This search looks among 12 crystals of four elements for a density of 6.2 g/cm³, within 0.3 g/cm³, calculating one candidate at a time with LDA in the unnamed code. For every candidate, the mean atomic mass is known in advance:

| candidate | structure | mean atomic mass (u) |
|---|---|---|
| Ca2HfSnO6 | C2/m | 47.3 |
| MgZnAl4O8 | F-43m | 23.3 |
| Sn2TeSe2S | P3m1 | 92.5 |
| Hf2Sn2Pb3C3 | R3m | 125.2 |
| Li3PSe3S | Cm | 40.1 |
| Li2S5N2O | C2 | 21.8 |
| HfSnPb2O6 | C2/m | 80.8 |
| Mg4ZnCdSe6 | P3m1 | 62.4 |
| Ga3BSbP3 | Pmm2 | 54.3 |
| Al8Co3Ni4Rh | P4/mmm | 45.6 |
| GaFe2BiO6 | R3 | 48.6 |
| TiV2RuO8 | Imm2 | 31.6 |

Guiding the choice here is a trend from earlier results for crystals of four elements, in which a higher mean atomic mass mostly comes with a higher density.

Mg4ZnCdSe6 is the first candidate. Its density is 4.1 g/cm³. Sn2TeSe2S follows, as its mean atomic mass of 92.5 u is higher and the last result was too low. The result is 6.2 g/cm³. Here the result falls within the tolerance, identifying this crystal as the one looked for.